# Finding the biaxial strain in the (001) plane that gives MgSn5O6 (P4mm) a chosen density

This example asks at which biaxial strain in the (001) plane the density of MgSn5O6 (P4mm) equals 5.745 g/cm³, to within 0.006 g/cm³. We answer it by calculations in VASP with PBE+D3(BJ). Calculations are available only at the following settings: -0.8, 0, +0.8 and +1.6 %.

The first run, at +0.8 %, gives 5.654 g/cm³.

The value so far is too low. Since stretching a crystal usually lowers its density, the next setting should lie on the side this indicates, so we try 0 %. It gives 5.698 g/cm³.

Taking the last two runs and joining them with a straight line, we expect the target at roughly -0.85 %. The closest available setting, -0.8 %, gives 5.743 g/cm³.

This lies close enough to the target, and we stop here.